The lattice parameter b of Ti2ZnSi (Pmmm) is to be brought to 3.8445 Å, within 0.0030 Å, by adjusting the share of Ti replaced by Ta. Each run is a PBEsol calculation in VASP. The settings open to calculation are restricted to 0, 25, 50, 75 and 100 %.

The first calculation, at 25 %, yields 3.8675 Å. This is too high, and a single run cannot show which way to move, so a second run is made at 50 %. It gives 3.8855 Å.

The previous step led away from the target. Reversing direction, a run at 0 % yields 3.8449 Å. That result lies within the tolerance, and the search is complete.